# How the biaxial strain in the (001) plane sets the volume per atom of W5Mo2 (I4/mmm)

Using LAMMPS 22 Jul 2025 with EAM, we search for the biaxial strain in the (001) plane at which the volume per atom of W5Mo2 (I4/mmm) comes to 16.35 Å³ within 0.04 Å³. Runs can be carried out at -1.2, 0, +1.2 and +2.4 % but not in between or beyond these settings.

The search begins at 0 %, with a result of 15.88 Å³.

It is well established that stretching a crystal usually gives it more volume. With the current value too low, the sensible next choice is +1.2 %, and it yields 16.12 Å³.

A linear estimate through the two most recent results points to about +2.4 %. At +2.4 %, the nearest setting available, we get 16.36 Å³.

At +2.4 % the result of 16.36 Å³ is close enough to 16.35 Å³, so we stop here after three runs.